The target was a mean nearest-neighbour distance of 2.3414 Å for Ti2VWS8 (Cmm2), within 0.0005 Å, reached by varying the biaxial strain in the (001) plane. The calculations used r2SCAN in VASP. Runs were possible only at 0, +1.2, +2.4 and +3.6 %.

Run 1 was made at +3.6 % and gave 2.3424 Å. It is known that stretching a crystal usually moves its atoms apart. Because the current value was too high, +1.2 % was chosen next. It gave 2.3365 Å. Results at +1.2 % and +3.6 % lay above and below the target, so +2.4 % was chosen next, giving 2.3398 Å. Between +2.4 % and +3.6 %, adjacent among the available settings, the result passed through 2.3414 Å. Neither run was within the tolerance, however. The best was +3.6 % (2.3424 Å). Linear interpolation placed the target at roughly +3.1 %.